We want a crystal with a minimum direct gap of 1.1 eV, give or take 0.1 eV, from a set of 13 crystals of space group R3m. Each candidate gets its own LDA calculation in GPAW 26.7.0. Already known for all candidates is the mean atomic mass, listed below.

| candidate | mean atomic mass (u) |
|---|---|
| GaBSbAs | 69.30 |
| ZnPbS2 | 84.17 |
| HgPbS2 | 117.98 |
| ScNbCo2Bi2 | 112.28 |
| GePbTe2 | 133.76 |
| HgPbTeS | 141.86 |
| HfPbO3 | 86.74 |
| CaPt3PbO8 | 73.89 |
| HfSi4GeN8 | 33.97 |
| MoSeS | 68.99 |
| CdPbS2 | 95.93 |
| Ga2SeS | 62.62 |
| BiAsTeSe2 | 113.89 |

Among crystals of space group R3m, a higher mean atomic mass has mostly gone with a smaller minimum direct gap in earlier results. That guides the choice here.

The first candidate is HfSi4GeN8. Its minimum direct gap comes out at 1.4 eV.

The last result sits above the target. Next comes Ga2SeS, with its higher mean atomic mass of 62.62 u, and it gives 1.1 eV.

This is the crystal we were looking for, so the search stops here.